# Search over biaxial strain in the (001) plane for a chosen band gap of WMo3Te6Se2 (Pm)

The aim was to find the biaxial strain in the (001) plane at which the band gap of WMo3Te6Se2 (Pm) reached 0.694 eV, within 0.005 eV. Calculations with rev-vdW-DF2 in VASP were used. Runs were possible only at -1, -0.5, 0, +0.5 and +1 %.

At 0 %, the first run gave 0.718 eV. Too high, but one point did not fix the direction. A second run at +1 % gave 0.666 eV. A linear estimate from the last two runs put the target near +0.46 %. The run at +0.5 %, the closest setting available, gave 0.692 eV. The tolerance was met at this point, and the search for 0.694 eV was complete.